# Which pressure gives GaAs (zinc blende) the wanted volume per atom

The target is a volume per atom of 22.744 Å³ for GaAs (zinc blende), within 0.090 Å³, and the setting to find is the pressure. The runs used PBE in GPAW. The available settings for runs are 0, 2, 4 and 6 GPa, and no others.

I started at 0 GPa, which gives 23.985 Å³.

The value so far is too high. Since pressure lowers the volume per atom, the next run was 2 GPa, which gave 23.293 Å³.

The last two runs give a linear estimate of about 3.6 GPa. The next run is at 4 GPa, the nearest setting, and gives 22.692 Å³.

That is close enough to 22.744 Å³, so no further runs are needed.